The goal is the pressure at which Zr3HfO8 (Pmmm) has a lattice parameter c of 7.0951 Å, to within 0.0040 Å. Runs use PET-MAD-S 1.6 in UPET 0.3.1. Runs are restricted to 0, 3, 6 and 9 GPa, and no other settings can be requested.

A first run at 0 GPa yields 7.1764 Å.
So far the result is too high. It is known that pressure usually shortens the lattice parameters, so 3 GPa is the next setting to try. It gives 7.1484 Å.
A straight line through the last two runs reaches the target at about 8.7 GPa. The nearest available setting is 9 GPa, which gives 7.0963 Å.
This is within the tolerance, so the search ends.